Target: a band gap of 0.496 eV for AlInCu2O4 (P-6m2), within 0.010 eV. The strain along [0001] under uniaxial stress is varied in PBEsol runs with GPAW. Calculations can be done at -1, 0, +1 and +2 % and at no other settings.

First run at +2 %: 0.348 eV.
The opening run took the outermost setting and fell short of the target. This leaves a single direction open. Moving to +1 % gives 0.423 eV.
A straight line through the last two runs reaches the target at about 0.0 %. The nearest available setting, 0 %, gives 0.501 eV.
The result is within tolerance, which ends the search after three runs.